Tuning the density of LiVSe2 (R-3m) by means of the pressure

Target: a density of 4.8 g/cm³ for LiVSe2 (R-3m), within 0.1 g/cm³. The setting varied is pressure, and each run is carried out with PET-OMat-S in UPET. No intermediate settings are available, as runs are limited to 0, 2, 4 and 6 GPa.

A first calculation at 4 GPa returns 5.2 g/cm³. Because pressure raises the density and the current value is too high, the workflow selects 0 GPa as the next setting. It returns 4.8 g/cm³. That is within the tolerance of the target value, and no further runs are needed.